We want to find the biaxial strain in the (0001) plane at which Sc2GaInO6 (R3) has a band gap of 3.04 eV, give or take 0.01 eV. To do so, we run calculations with PW91 in VASP 6.6.1. The calculations can only be carried out at a fixed set of settings, namely 0, +0.5, +1 and +1.5 %.

A first calculation at +1.5 % yields 2.96 eV. The first run already used a setting at one end of the available range, and its result came out too low. That leaves only settings on one side to try, so the next run uses +0.5 %. It gives 3.05 eV. This result is within the tolerance, which brings the search to an end. Between the calculated points, the exact value of 3.04 eV would fall at roughly +0.611 %.